At which biaxial strain in the (001) plane does Ta3NbO10 (Pm) reach a volume per atom of 13.62 Å³, within 0.03 Å³? I worked this out with LDA calculations in the unnamed code. For the setting itself, the options are limited to -1.6, -0.8, 0, +0.8 and +1.6 %.

The first run, at 0 %, gave 13.50 Å³. With the current value too low, and given that stretching a crystal usually gives it more volume, the sensible next step was +0.8 %. It produced 13.63 Å³. That was close enough, so the search ended after two runs.